Identifying which of the crystals that contain zinc meets a set band gap

This search looked for a crystal among 12 crystals that contain zinc whose band gap was 4.60 eV to within 0.20 eV. Each candidate was calculated separately with optB88-vdW in SIESTA. All structures used here had been relaxed beforehand with PBEsol. The candidates and their known mean atomic mass were as follows.

```
candidate,structure,mean atomic mass (u)
MgZn3Se2S2,P3m1,55
ZnSnSb2,I-42d,107
Mn2ZnCoGe2,P-6m2,63
Zn3CdO4,R3m,47
ZnPt6Sn,Fm-3m,169
Mg5Zn2O7,R-3m,26
MgZnAl4O8,F-43m,23
MgZnPI,P3m1,62
BaZnSO,Cmcm,63
ZnAl2O4,spinel,26
LiMgMn3ZnO8,R3m,28
La2ZnSiO6,P4/mmm,47
```

Among crystals that contain zinc, a higher mean atomic mass had mostly gone with a smaller band gap in earlier results, and the choice was guided by this.

Mn2ZnCoGe2 was calculated first and gave 0.00 eV. The result was below the target, so the next candidate had a lower mean atomic mass. This was MgZnAl4O8 (23 u), which gave 4.71 eV. Its result lay close enough to the target of 4.60 eV, so this was the crystal that was looked for.